This section determines the biaxial strain in the (001) plane at which TaNb3C2N2 (I4/mmm) has a mean nearest-neighbour distance of 2.179 Å, within 0.002 Å, using PBEsol in the unnamed code. For this search, the permitted settings are -1.5, -1, -0.5 and 0 % and no others.

The first run, at 0 %, gives 2.200 Å. It is known that stretching a crystal usually moves its atoms apart. As the current value is too high, the next setting is -0.5 %, and it gives 2.194 Å. Drawing a straight line through the last two results puts the target near -1.75 %, so the next run is at -1.5 %. It gives 2.172 Å. According to a straight line through the last two runs, about -1.18 % should meet the target. The run at -1 %, the closest setting, gives 2.183 Å. No setting reaches the target. The results for the neighbouring settings -1.5 % and -1 % lie on either side of 2.179 Å, but neither is within the tolerance. Closest is -1 %, at 2.183 Å. A straight line between the two results crosses 2.179 Å at about -1.18 %.